We have 14 crystals of space group R3m and want one whose minimum direct gap is 0.60 eV, give or take 0.10 eV. The minimum direct gap is calculated with HSE06 in the unnamed plane-wave code, one candidate at a time. All geometries come from an earlier relaxation with r2SCAN. The table gives the known mean atomic mass of each candidate.

| candidate | mean atomic mass (u) |
|---|---|
| GaInCdO4 | 52 |
| GaBAs2 | 58 |
| AlGa4As5 | 68 |
| AlIn4Sb5 | 110 |
| Ga2In5As7 | 88 |
| Ga3B2As5 | 61 |
| Al4CdAs4Se | 60 |
| Mg2Cd3Te5 | 102 |
| Si3Ge4Sn | 62 |
| Ga2In3As3P2 | 77 |
| Y2O3 | 45 |
| Sc3AlInN5 | 35 |
| Al7Sb6As | 71 |
| B5SbAsP3 | 34 |

We lean on earlier results for crystals of space group R3m, in which a higher mean atomic mass mostly goes together with a smaller minimum direct gap.

First up is Y2O3, with a minimum direct gap of 4.59 eV. The value is too high, so we went for AlIn4Sb5, which has a higher mean atomic mass of 110 u. It gives 0.61 eV. This is the one we were looking for, found after two runs.